Searching crystals of space group I4/mmm that contain nitrogen for a chosen band gap

The question was which of 9 crystals of space group I4/mmm that contain nitrogen had a band gap of 1.700 eV, within 0.100 eV. We calculated the band gap one candidate at a time, with HSE06@PBE in GPAW. All the crystal structures had been relaxed beforehand with PBEsol, and those were the structures the calculations used. The table below gave the mean atomic mass of each candidate, known before the search started.

| candidate | mean atomic mass (u) |
|---|---|
| Ca2ZnN2 | 34.71 |
| Sr2HgN2 | 80.77 |
| Al3InN4 | 31.47 |
| Li2CN2 | 10.78 |
| Ba2ZnN2 | 73.61 |
| Sr2ZnN2 | 53.73 |
| Al2GaN3 | 27.62 |
| Ca2BeN2 | 23.44 |
| Hf2N2O | 80.20 |

Earlier results for crystals of space group I4/mmm that contain nitrogen showed that those with a higher mean atomic mass mostly had a smaller band gap. We used that to guide the choice.

We started with Sr2HgN2, which gave 1.159 eV. With the result below the target, we chose Ba2ZnN2, which had a lower mean atomic mass at 73.61 u, and got 1.244 eV. We drew a straight line through the last two points, which hit the target at a mean atomic mass of about 35.20 u. The closest remaining candidate was Ca2ZnN2 (34.71 u), and it came out at 1.844 eV. That was too high, so the next crystal had a higher mean atomic mass. It was Sr2ZnN2, with 53.73 u, and it gave 1.750 eV. So this was the crystal we had been looking for.